Setting the lattice parameter a of MoSi2 (I4/mmm) by variation of pressure

Target for this series: a lattice parameter a of 3.208 Å for MoSi2 (I4/mmm), within 0.003 Å, by adjusting the pressure. Calculations are done with LAK in VASP. No settings other than 0, 3, 6 and 12 GPa could be computed in this series.

The initial run at 0 GPa returned 3.218 Å. Given that pressure usually shortens the lattice parameters, a value that is too high indicates on which side the next setting should lie. Accordingly, 3 GPa was chosen and gave 3.202 Å. No available setting gives a result within the tolerance. The two settings on either side of the target of 3.208 Å are 0 GPa and 3 GPa, and the closer of them is 3 GPa, which gave 3.202 Å. Linear interpolation between their results indicates a setting of about 1.9 GPa.